The aim is to find the pressure at which the lattice parameter c of TiNbPb2O6 (P4/mmm) reaches 3.9250 Å within 0.0070 Å. Each run uses SevenNet-0 in SevenNet. Only the settings 0, 5, 10, 15 and 20 GPa are available for calculation.

The search starts at 10 GPa, which gives 3.9826 Å. The search has so far given a value that is too high. We used the fact that pressure usually shortens the lattice parameters to choose the next setting. That setting is 15 GPa. The result is 3.9499 Å. A linear estimate from the last two runs places the target near 18.8 GPa. The run at 20 GPa, the nearest available setting, gives 3.9205 Å. This is within the tolerance. The search is complete.